The work function of Nb2WCN2 (P3m1) is to be brought to 4.20 eV, within 0.01 eV, by adjusting the thickness of a film with (11-20) faces. Each setting is calculated with PBE using VASP 6.6.1. Calculations are available only at the following settings: 4.4, 5.9, 7.4 and 8.8 Å.

A first calculation at 5.9 Å gives 4.18 eV. The value is too low. As a single run gives no direction, a second is made at 8.8 Å, giving 4.23 eV. The target is enclosed by the runs at 5.9 Å and 8.8 Å, so the search moves to 7.4 Å. This gives 4.21 eV. This value is acceptable, being within the tolerance, and the search concludes with three runs in all.